Finding the share of Ti replaced by Zr that gives MgTi2O5 (Cmcm) a chosen formation energy

At what share of Ti replaced by Zr does the formation energy of MgTi2O5 (Cmcm) come to -3.2520 eV/atom, within 0.0100 eV/atom? Calculations with HSE06 in the unnamed plane-wave code answer this. The available settings are limited to 0, 25, 50, 75 and 100 %.

At 75 %, the first calculation yields -3.3013 eV/atom. Too low so far. To see which way the value moves, we make a second run at 100 %, which gives -3.3678 eV/atom. Drawing a straight line through the last two results, we expect the target near 56 %. We take the closest available setting, 50 %, and get -3.2478 eV/atom. That is within the tolerance, so the search ends here.

All the runs from this section are collected in the following table, in the order in which they were done.

| share replaced (%) | formation energy (eV/atom) |
|---|---|
| 75 | -3.3013 |
| 100 | -3.3678 |
| 50 | -3.2478 |